The task in this entry is to find the pressure at which the maximum zone-centre phonon frequency without LO shift of K3Sb (Fm-3m) comes to 125 cm⁻¹, with a tolerance of 1 cm⁻¹. I use MACE-MPA-0 in MACE. Calculations can be done at 0, 0.5, 1 and 1.5 GPa and at no other settings.

The first run, at 0.5 GPa, gives 130 cm⁻¹.
This lies too high, but from one point I cannot tell which way the setting should move. A second run at 1.5 GPa gives 142 cm⁻¹.
A linear estimate from the last two runs puts the target near 0.08 GPa. I run at 0 GPa, the closest available setting, and get 125 cm⁻¹.
This is within the tolerance, so I stop here.